For 11 crystals of space group R3, the minimum direct gap is computed one by one with TPSS using VASP 6.6.1, until a value of 2.431 eV within 0.100 eV is found. The geometries used here had been relaxed with PBEsol.

The candidates are listed below together with their known mean atomic mass.

```
candidate   mean atomic mass (u)
MgHgGeSnO6                    51
AlGaIn2O6                     42
AlGa3O6                       33
SrTiFe2O6                     34
Si3Pb3N8                      58
AlGaIn2S6                     52
MgCdGeSnO6                    42
ScAlO3                        24
Al3InO6                       29
Li2TaSbO6                     41
MgZnGeSnO6                    38
```

For crystals of space group R3, a smaller minimum direct gap has mostly been found together with a higher mean atomic mass in earlier results, and candidates are chosen on this basis.

1. The first candidate is ScAlO3, and its minimum direct gap comes out as 4.715 eV.
2. Too high a value calls for a higher mean atomic mass, and Li2TaSbO6, with 41 u, is calculated next, yielding 3.697 eV.
3. Since the result is too high, a higher mean atomic mass is required. The candidate MgHgGeSnO6 (51 u) gives 1.414 eV.
4. As the value lies below the target, AlGaIn2O6 is selected, having a lower mean atomic mass of 42 u. It gives 2.441 eV.

The search is ended here, since this crystal is the one sought. It was found after four runs.